### Finding the biaxial strain in the (010) plane that gives AlGa3AsPN2 (Cm) the wanted strain normal to the plane

The question here is at which biaxial strain in the (010) plane the strain normal to the plane of AlGa3AsPN2 (Cm) reaches 0.6 %, within 0.1 %. I answer it with calculations using LDA in VASP 6.6.1. Runs are possible only at the following settings: -1.5, -0.75, +0.75 and +1.5 %.

First run: at +0.75 %, the value is -0.6 %.
The value so far is too low. Since a crystal that is stretched in a plane usually gets thinner across it, the next run moves to -1.5 %, which gives 1.1 %.
Linearly, the last two runs point to about -0.84 %. The run at -0.75 %, as close as the settings allow, gives 0.6 %.
The run at -0.75 %, with 0.6 %, meets the target. Three runs were needed.

The table below lists all runs described above, in the order in which they were made.

```
strain (%)  normal strain (%)
0.75                     -0.6
-1.5                      1.1
-0.75                     0.6
```